Calculations in GPAW with HSE06@PBE are used here. They should find the biaxial strain in the (100) plane at which Si3Ge3N8 (Cc) reaches a minimum direct gap of 5.037 eV, within 0.007 eV. The geometry was not relaxed here. That step used PBEsol beforehand. We may pick from -1.5, -1, -0.5 and 0 %. No other setting can be run.

At -0.5 %, the first run gives 5.020 eV. This falls short of the target. A single point cannot show the way. At -1.5 %, the second run gives 5.080 eV. A straight line through the last two runs reaches the target near -0.78 %. The closest available setting is -1 %. It gives 5.056 eV. No setting meets the tolerance. The target of 5.037 eV lies between the results for -1 % and -0.5 %, which are neighbours. Neither is close enough. The closest is -0.5 %, with 5.020 eV. A straight line between the two results reaches the target at about -0.74 %.

The next table collects the runs described above. Their order is the order in which they were made.

| strain (%) | minimum direct gap (eV) |
|---|---|
| -0.5 | 5.020 |
| -1.5 | 5.080 |
| -1 | 5.056 |